Controlling the mean nearest-neighbour distance of La2In8Ir (P4/mmm) through the biaxial strain in the (001) plane

The question addressed here was at which biaxial strain in the (001) plane the mean nearest-neighbour distance of La2In8Ir (P4/mmm) would equal 3.0960 Å to within 0.0020 Å. It was answered with r2SCAN calculations in VASP 6.6.1. The grid of settings comprised 0, +1.2, +2.4 and +3.6 % only.

The first run, at 0 %, gave 3.0799 Å. Because stretching a crystal usually moves its atoms apart, and the result up to that point was too low, +1.2 % was chosen next. It gave 3.0970 Å. This was within the tolerance, and the search ended.